Identification of a crystal with a given Debye temperature from among crystals of space group Pm that contain selenium

Using PET-OMat-S in UPET, the Debye temperature is calculated for one candidate after another, in order to find which of 9 crystals of space group Pm that contain selenium reaches 178.2 K within 3.0 K.

The table below lists the mean nearest-neighbour distance of each candidate, as obtained in earlier calculations.

```
candidate        mean nearest-neighbour distance (Å)
Hg2Pb2Se3S                                     2.737
MgZn3Te2SeS                                    2.504
Al4SeS3                                        2.337
Mg3ZnCd4Te5Se3                                 2.688
CuAg3P4Se4                                     2.306
Zn6Te3Se2S                                     2.495
Cu3TeSe                                        2.531
Zn2Cd2Te2SeS                                   2.574
Mg2Zn2Cd4Te5Se3                                2.665
```

The choice is guided by earlier results for crystals of space group Pm that contain selenium: where the mean nearest-neighbour distance is larger, the Debye temperature mostly takes a smaller value.

The first crystal calculated is Hg2Pb2Se3S, with a result of 138.0 K. The value is too low. Taking Zn2Cd2Te2SeS next, whose mean nearest-neighbour distance is 2.574 Å and thus smaller, gives 205.3 K. The last two results suggest, by a linear estimate, a mean nearest-neighbour distance of about 2.640 Å. Mg2Zn2Cd4Te5Se3 is closest among those left, at 2.665 Å. It yields 186.2 K. The last two results, joined by a straight line, point to a mean nearest-neighbour distance of about 2.703 Å. The nearest candidate left is Mg3ZnCd4Te5Se3 (2.688 Å), which gives 182.9 K. The search therefore ends without a match. On the evidence of the results so far and the rule that guided the search, the wanted crystal should have a mean nearest-neighbour distance between 2.688 Å and 2.737 Å, yet none of the untried candidates falls within that interval. The closest value obtained was that of Mg3ZnCd4Te5Se3, at 182.9 K.